Question: for which pressure is the change in volume per atom of Zr2HfO6 (I4/mmm) equal to -1.24 %, within 0.09 %? I settle it with calculations at the BLYP level in VASP 6.6.1. Runs are only possible at 1.5, 3, 4.5 and 6 GPa.

At 6 GPa I obtain -2.47 %. I began with the setting at the end of the range. The value there is too low, so the remaining candidates all lie on one side, and I continue with 3 GPa, which gives -1.27 %. This satisfies the tolerance, so no further run is needed.